For ZnS (wurtzite), the share of S replaced by Se giving a lattice parameter a of 3.9721 Å (within 0.0100 Å) is determined by a series of r2SCAN runs in the unnamed code. Calculations are available for 0, 16.7, 50, 83.3 and 100 % only.

The search is started at 0 %, which gives 3.8060 Å. A value that is too low was obtained in the first run, which used the extreme setting. Only one side is therefore left, and 50 % is run next, giving 3.9015 Å. From the last two runs, a straight line suggests about 87 %. The closest setting available is 83.3 %, which yields 3.9667 Å. This result lies within the tolerance, so no further runs are made.